Picking a crystal from crystals that contain lead by its formation energy

Among 13 crystals that contain lead, I wanted one with a formation energy of −2.1447 eV/atom, to within 0.1000 eV/atom. The formation energy was calculated with SevenNet-l3i5 in SevenNet 0.13.0 for one candidate at a time. From earlier calculations I have the volume per atom for every candidate:

```
candidate	structure	volume per atom (Å³)
Sc2ZrPbO6	I-42m	12.9
RbPbBr3	cubic perovskite	42.9
CdPbSe2	R-3m	26.6
SrHf2PbO6	P-6m2	15.8
Zr2GePbO6	P4/mmm	14.6
Cr3NiPb4	P-3m1	23.1
ScPb2BiO6	Amm2	15.4
ZnSn2PbO4	I4mm	18.6
HgPbTe2	P3m1	42.4
HfTiPb2O6	Pmm2	13.9
Hf2Sn2Pb3C3	R3m	21.6
LaNbPb2O6	Fm-3m	16.4
Ge5Pb3	C222	24.8
```

The choice follows a trend seen earlier among crystals that contain lead, where a larger volume per atom mostly goes with a higher formation energy.

1. First candidate: CdPbSe2, with −0.5282 eV/atom.
2. Above the target, so I went to a smaller volume per atom. HfTiPb2O6 (13.9 Å³) gives −2.4382 eV/atom.
3. By a straight line through the two latest results, the target lies near a volume per atom of 15.9 Å³. So next is SrHf2PbO6, at 15.8 Å³: −2.5602 eV/atom.
4. SrHf2PbO6 broke the rule of thumb, moving away from the target, so volume per atom is only a rough guide. The search continued. Since the result is below the target, I picked ZnSn2PbO4, with a larger volume per atom of 18.6 Å³. Its result is −1.2217 eV/atom.
5. A straight line through the last two results puts the target at a volume per atom of about 16.7 Å³. The nearest candidate left is LaNbPb2O6 (16.4 Å³), and it gives −2.0719 eV/atom.

That matches the target of −2.1447 eV/atom within the tolerance, so this crystal is the one, found after five runs.